The task is to find, among 11 crystals of the Cu3Au type, one with a transverse speed of sound of 2.58 km/s, to within 0.04 km/s. Each candidate needs its own SevenNet-0 calculation in SevenNet 0.13.0. Here is the known mean atomic mass of each candidate.

| candidate | mean atomic mass (u) |
|---|---|
| MnPt3 | 160.04 |
| YAl3 | 42.46 |
| ScPd3 | 91.05 |
| MnCo3 | 57.93 |
| InPt3 | 175.01 |
| ZrZn3 | 71.84 |
| MnPd3 | 93.55 |
| Zn3W | 95.00 |
| NiAg3 | 95.58 |
| Ni3Cu | 59.91 |
| MnNi3 | 57.75 |

We pick candidates with a simple rule that holds for crystals of the Cu3Au type: a higher mean atomic mass usually comes with a lower transverse speed of sound.

For MnNi3, the first candidate, you obtain 2.64 km/s. That is too high, so the next candidate has a higher mean atomic mass: MnCo3, with 57.93 u. It gives 2.57 km/s. That matches the target of 2.58 km/s, and the search ends after two runs.